**Finding the biaxial strain in the (0001) plane that gives GaInN2 (P3m1) a target minimum direct gap**

We want to find the biaxial strain in the (0001) plane that brings the minimum direct gap of GaInN2 (P3m1) to 1.208 eV, give or take 0.006 eV, using HSE06@PBE in GPAW 26.7.0. Structural relaxation was done in a separate step with PBEsol, ahead of these calculations. Runs can be done at 0, +1.5, +3 and +4.5 %, but not at any setting in between or beyond.

A first calculation at +1.5 % yields 1.251 eV.

That is too high, and one run does not show which way to go, so a second run is made at +3 %. It gives 1.208 eV.

That falls close enough to 1.208 eV, and the search is done.